Using r2SCAN in the unnamed code, I search for the biaxial strain in the (110) plane at which the volume per atom of HfIn3N4 (Pm-3m) equals 12.66 Å³, within 0.02 Å³. The settings at which I am able to carry out runs are -0.8, 0, +0.8 and +1.6 %.

I start with a run at +1.6 % and obtain 12.97 Å³.

My result is too high at this point. Since stretching a crystal usually gives it more volume, the next setting should be +0.8 %. It gives 12.87 Å³.

A linear estimate based on the last two runs gives about -0.88 %. Since -0.8 % is the nearest setting available, I run it and find 12.66 Å³.

The result is close enough to the target, so I end the search after three runs.